Which of these 12 crystals that contain tin has a density of states near the Fermi level of 0.493 states/eV per atom, to within 0.010 states/eV per atom? To find out, we calculate the density of states near the Fermi level for one candidate at a time, using rSCAN in VASP 6.6.1. These calculations did not relax the structures themselves. The structures had already been relaxed with rev-vdW-DF2.

To guide the search, we can use the mean atomic mass, which is known for all candidates. Here it is:

```json
[
  {"candidate": "Si4SnPbC4", "structure": "P3m1", "mean atomic mass (u)": 49},
  {"candidate": "WSnTe4", "structure": "P3m1", "mean atomic mass (u)": 135},
  {"candidate": "CdSnS2", "structure": "P4/nmm", "mean atomic mass (u)": 74},
  {"candidate": "TaSnSe4", "structure": "P2/m", "mean atomic mass (u)": 103},
  {"candidate": "WSnS4", "structure": "P3m1", "mean atomic mass (u)": 72},
  {"candidate": "Sc2GeSnTe5", "structure": "R3m", "mean atomic mass (u)": 102},
  {"candidate": "MoSn2Se4S2", "structure": "P-3m1", "mean atomic mass (u)": 79},
  {"candidate": "WSnSe4", "structure": "P2/m", "mean atomic mass (u)": 103},
  {"candidate": "CdSnSe2", "structure": "P4/nmm", "mean atomic mass (u)": 97},
  {"candidate": "In2GeSnTe5", "structure": "R3m", "mean atomic mass (u)": 118},
  {"candidate": "CdSnO2", "structure": "P4/nmm", "mean atomic mass (u)": 66},
  {"candidate": "MoSn2S6", "structure": "C2/m", "mean atomic mass (u)": 58}
]
```

Let us use what is already known about crystals that contain tin. For these crystals, earlier results show that a higher mean atomic mass mostly comes with a higher density of states near the Fermi level, and this helps us decide which candidate to try.

We begin the search with Si4SnPbC4. The result is 0.157 states/eV per atom. Too low. So the next pick has a higher mean atomic mass. In2GeSnTe5, with 118 u, gives 0.285 states/eV per atom. Too low, so next comes WSnTe4 with a higher mean atomic mass of 135 u, giving 0.554 states/eV per atom. Here the search stops without a result. If we follow the rule that guided it and look at the values gathered so far, the mean atomic mass we are after should be between 118 u and 135 u. No untried candidate sits inside those bounds. Of all the crystals we computed in three runs, WSnTe4 came closest, with a value of 0.554 states/eV per atom.